Screening crystals of space group P2/m for a target formation energy

Search among 13 crystals of space group P2/m for a formation energy of -0.293 eV/atom (tolerance 0.030 eV/atom). Each candidate run separately, r2SCAN in GPAW.

Known values of volume per atom from previous calculations, per candidate:

| candidate | volume per atom (Å³) |
|---|---|
| NiPd2IrSi8 | 15.0 |
| VWCN | 9.5 |
| NbW3Si8 | 13.7 |
| NiIrRu2Si8 | 14.6 |
| CoNiAu2Sn4 | 19.4 |
| HfNb2N3 | 11.0 |
| Ge2Sn4Te3Se3 | 27.9 |
| Al8CoNi4Rh | 13.2 |
| TiTa2NbC4 | 10.9 |
| Ti4Si3Ge | 14.9 |
| CuAu3Sn4 | 22.0 |
| Ta8NbWC10 | 11.0 |
| Al6Cu2Rh | 16.3 |

The choice of candidates relies on earlier results for crystals of space group P2/m, in which a larger volume per atom has mostly come with a higher formation energy. The first candidate, CuAu3Sn4, gives -0.095 eV/atom. Above target, so smaller volume per atom next: CoNiAu2Sn4, volume per atom 19.4 Å³, gives -0.124 eV/atom. Above target. The next candidate, Al6Cu2Rh, has a smaller volume per atom of 16.3 Å³ and returns -0.290 eV/atom. This crystal fits. No further candidates checked.